Here the question is at which isotropic strain the shortest interatomic distance of Sc (hcp) comes to 3.176 Å (within 0.006 Å). Calculations with PBEsol in the unnamed plane-wave code provide the answer. Runs are available at -3, -2.5, -2, -1.5, -1, 0, +0.5, +1, +1.5, +2, +2.5 and +3 % and at no other settings.

The first run, at +1.5 %, gives 3.224 Å.
The value so far is too high. Since stretching the lattice lengthens the bonds, the next run moved to 0 %, which gave 3.177 Å.
This is within the tolerance of the target value, so the search ends here after two runs.